This memo tracks a search: for ZnS (wurtzite), what pressure brings the maximum zone-centre phonon frequency without LO shift to 369.88 cm⁻¹ within 3.00 cm⁻¹? Each run uses PET-OMAD-S in UPET. The choice is restricted to the settings we can actually run, which are 0, 2.5, 5 and 10 GPa.

We start at 0 GPa and get 337.12 cm⁻¹.

Run one was already at the end of the range, and the value was too low. That leaves one direction to go, so the next run used 2.5 GPa. Result: 353.75 cm⁻¹.

A straight line through the last two runs reaches the target at about 4.9 GPa. The nearest available setting is 5 GPa, which gives 368.38 cm⁻¹.

That is inside the tolerance, so the search stops here after three runs.

Here is the full list of runs described above, in order:

| pressure (GPa) | max. phonon at Γ, no LO shift (cm⁻¹) |
|---|---|
| 0 | 337.12 |
| 2.5 | 353.75 |
| 5 | 368.38 |